**Tuning the lattice parameter a of Ta2C (CdI2 type) by pressure**

At which pressure does Ta2C (CdI2 type) have a lattice parameter a of 3.098 Å, to within 0.002 Å? We address this with r2SCAN calculations in the unnamed plane-wave code. The set of possible settings was limited to 0, 3, 6 and 9 GPa.

Run one is at 0 GPa, with a result of 3.110 Å.
The value obtained so far is too high. Since pressure usually shortens the lattice parameters, the search moves to 3 GPa. This run gives 3.099 Å.
The result falls within the tolerance. In total, the search took two runs.